The mean nearest-neighbour distance of AgBr (zinc blende) should reach 2.673 Å, within 0.006 Å. The share of Br replaced by Cl needed for this is found by GFN1-xTB calculations in tblite 0.8.0. Only the settings 0, 25, 50, 75 and 100 % are accessible to the calculations.

At 75 %, the first run yields 2.638 Å. The result falls short of the target, but one run cannot show the direction. A second run, at 50 %, yields 2.656 Å. A straight line through the last two runs reaches the target at about 26 %. The nearest available setting, 25 %, gives 2.675 Å. This lies within the tolerance, and the search is complete.